The aim is to find, among 14 crystals that contain aluminium, a crystal whose c-axis lattice thermal conductivity at 300 K equals 24.63 W/(m K) to within 1.00 W/(m K). Candidates are evaluated successively by PET-MAD-S 1.6 calculations with UPET 0.3.1. The following table gives the transverse speed of sound of the candidates, taken from previous calculations.

```json
[
  {"candidate": "Al2GaIn2P5", "structure": "R3m", "transverse speed of sound (km/s)": 3.225},
  {"candidate": "Al5Sb3P2", "structure": "R3m", "transverse speed of sound (km/s)": 2.983},
  {"candidate": "ScAl2InN4", "structure": "I-4", "transverse speed of sound (km/s)": 4.234},
  {"candidate": "Al2GaSbP2", "structure": "P3m1", "transverse speed of sound (km/s)": 3.228},
  {"candidate": "Al5As3P2", "structure": "R3m", "transverse speed of sound (km/s)": 3.646},
  {"candidate": "Al4Sb3As", "structure": "R3m", "transverse speed of sound (km/s)": 2.703},
  {"candidate": "Al3GaInAs5", "structure": "R3m", "transverse speed of sound (km/s)": 2.863},
  {"candidate": "Al2GaInSb4", "structure": "P-4m2", "transverse speed of sound (km/s)": 2.245},
  {"candidate": "ScAlGaN3", "structure": "P3m1", "transverse speed of sound (km/s)": 5.315},
  {"candidate": "GaAlP2", "structure": "P-4m2", "transverse speed of sound (km/s)": 3.864},
  {"candidate": "Al2GaIn2Sb5", "structure": "R3m", "transverse speed of sound (km/s)": 2.153},
  {"candidate": "AlGa2InSb4", "structure": "P3m1", "transverse speed of sound (km/s)": 2.241},
  {"candidate": "Al2GaIn2As5", "structure": "R3m", "transverse speed of sound (km/s)": 2.603},
  {"candidate": "Al2BAsP2", "structure": "P3m1", "transverse speed of sound (km/s)": 4.448}
]
```

Among crystals that contain aluminium, previous calculations indicate that a higher transverse speed of sound generally accompanies a higher c-axis lattice thermal conductivity at 300 K, and the selection is made accordingly.

For the first candidate, ScAl2InN4, the calculation yields 31.62 W/(m K). With the result too high, Al5As3P2 is selected for its lower transverse speed of sound (3.646 km/s). Its calculated value is 38.45 W/(m K). For Al5As3P2, the value departed from the target against expectation, so the transverse speed of sound alone does not determine the outcome. The search proceeds nonetheless. With the result too high, Al4Sb3As is selected for its lower transverse speed of sound (2.703 km/s). Its calculated value is 24.20 W/(m K). This crystal is therefore the one sought, and the search ends after three runs.